Calculations with rev-vdW-DF2 in VASP are used to find the strain along [100] under uniaxial stress at which GePbS2 (Pmc2_1) attains a band gap of 0.94 eV, to within 0.01 eV. Runs can be carried out at -1.5, -1, -0.5 and 0 %, and at no other setting.

The first run, at 0 %, gives 1.06 eV. The value from the first run, made at the end of the available range, is too high. The search accordingly moves to the settings that remain on one side, beginning with −1 %, which gives 0.98 eV. The last two runs, joined by a straight line, point to roughly −1.50 %. At −1.5 %, the closest setting that can be used, the result is 0.94 eV. This value lies within the tolerance of the target, so the search stops here.